Among 12 crystals that contain gallium, we look for a minimum direct gap of 0.848 eV, within 0.100 eV. Calculations with r2SCANh in VASP 6.6.1 handle one candidate at a time. The atomic positions and cells come from an earlier relaxation with LDA.

The following table lists the known mean atomic mass of each candidate:

\begin{tabular}{lrr}
\hline
candidate & structure & mean atomic mass (u) \\
\hline
GaInP2 & P3m1 & 61.6 \\
LuGaIn2O6 & R3 & 57.0 \\
La2AlGaO6 & P4/mmm & 47.1 \\
La2GaInO6 & P4/mmm & 55.8 \\
AlGaIn2O6 & R3 & 42.2 \\
ScGaIn2O6 & R3 & 44.0 \\
GaIn2BiO6 & R3 & 60.4 \\
Lu2ScGaO6 & P-6m2 & 56.1 \\
Ga5InBi3As3 & P3m1 & 109.6 \\
Ga2O3 & P-3m1 & 37.5 \\
Ga5InAs3P3 & P3m1 & 65.1 \\
GaInAs2 & P3m1 & 83.6 \\
\hline
\end{tabular}

In earlier results for crystals that contain gallium, those with a higher mean atomic mass mostly had a smaller minimum direct gap. This rule shapes which candidate comes next.

We start with Lu2ScGaO6. The calculation gives 4.430 eV.

The result is too high. The next pick is Ga5InBi3As3, with a higher mean atomic mass of 109.6 u. It returns 0.303 eV.

The result falls short. We turn to a crystal with a lower mean atomic mass: Ga5InAs3P3, at 65.1 u. Its result is 1.192 eV.

By a linear estimate, the target sits at a mean atomic mass of about 82.3 u. The best match left is GaInAs2, whose mean atomic mass is 83.6 u. The calculation gives 0.779 eV.

The result falls within the tolerance. This is the crystal the search set out to find.